**The minimum direct gap across crystals of space group R3: a search for a set value**

Among 11 crystals of space group R3, one with a minimum direct gap of 1.67 eV to within 0.10 eV is sought. Candidates are calculated one after another, using optB88-vdW in SIESTA.

Earlier calculations give the following values of mean nearest-neighbour distance for the candidates.

| candidate | mean nearest-neighbour distance (Å) |
|---|---|
| LuAlGa2S6 | 2.410 |
| Mg6Se5S | 2.550 |
| Zn2SiSnO6 | 1.890 |
| Li2TaNbO6 | 1.942 |
| Ni2P2Se3S3 | 2.235 |
| Li2TaVO6 | 1.866 |
| Zn6Se5S | 2.445 |
| LuAlGa2O6 | 1.968 |
| Li2NbBiO6 | 2.050 |
| LuAlGa2Se6 | 2.567 |
| Ti2AgSbO6 | 1.997 |

For crystals of space group R3, earlier results indicate that the minimum direct gap is mostly smaller where the mean nearest-neighbour distance is larger. This trend is used to select the next candidate.

Starting with Li2NbBiO6, the calculated minimum direct gap is 1.15 eV.

Since the value falls short of the target, the search moves to a smaller mean nearest-neighbour distance and takes Zn2SiSnO6 (1.890 Å). Its result is 1.73 eV.

This lies within the tolerance, which identifies this crystal as the one sought.